Searching crystals that contain fluorine for a wanted mean nearest-neighbour distance

We have 13 crystals that contain fluorine. We want one with a mean nearest-neighbour distance of 2.6810 Å, give or take 0.0200 Å. Each candidate is calculated separately with PBEsol in VASP. Before any run, we have the mean atomic mass of each candidate. It is listed below.

| candidate | mean atomic mass (u) |
|---|---|
| Na2LiTlF6 (Fm-3m) | 37.1 |
| Tl4AsF (R-3m) | 151.9 |
| Nb4TlO5F (P4/mmm) | 61.4 |
| KAl2TlF8 (Cmmm) | 37.5 |
| Li2MnF6 (P-42_1m) | 20.3 |
| NaLi7F8 (Fm-3m) | 14.0 |
| NaAsF4 (Pmn2_1) | 29.0 |
| Rb2KAsF6 (Fm-3m) | 39.9 |
| Cu2AsF (P-4m2) | 55.3 |
| NbTeF2 (P4/mmm) | 64.6 |
| K3LiF4 (Pm-3m) | 25.0 |
| Na3ScF6 (P2_1/c) | 22.8 |
| RbIF2 (R-3m) | 62.6 |

Among crystals that contain fluorine, earlier results link the two properties. A higher mean atomic mass mostly comes with a larger mean nearest-neighbour distance. That guides the next choice.

We start with Na2LiTlF6. The result is 2.1684 Å. Below target. We go to Tl4AsF, with its higher mean atomic mass of 151.9 u, and get 2.6922 Å. This is close enough to 2.6810 Å. So this crystal is the one we wanted.